The candidates are 12 crystals of three elements. The goal is a formation energy of -0.229 eV/atom, within 0.040 eV/atom. Each candidate is calculated separately with LDA in VASP 6.6.1.

The table below gives the known mean atomic mass of each candidate.

| candidate | mean atomic mass (u) |
|---|---|
| GaIn2Sb3 (P3m1) | 110.77 |
| MgZn5S6 (P3m1) | 45.30 |
| CeFe4P12 (Im-3) | 43.25 |
| TaAlCo6 (P4/mmm) | 70.19 |
| MgTiN2 (P3m1) | 25.05 |
| Hg2SnSe4 (I-4) | 119.40 |
| CuPN2 (I-42d) | 30.63 |
| TiNi2Sb (Heusler) | 71.75 |
| LiBSe2 (P3m1) | 43.92 |
| Hg3SeS2 (I-4m2) | 124.14 |
| TiMoN (R3m) | 52.61 |
| Mg3SiTe (Pmmm) | 45.72 |

The choice of candidates is guided by earlier results for crystals of three elements. In these, the formation energy is mostly higher when the mean atomic mass is higher.

The first calculation is for TiMoN. The formation energy is -1.070 eV/atom.

The target is higher than this result. The next choice is Hg2SnSe4, whose mean atomic mass is higher, at 119.40 u. It gives -0.249 eV/atom.

The sought crystal has been found. No further candidates are checked.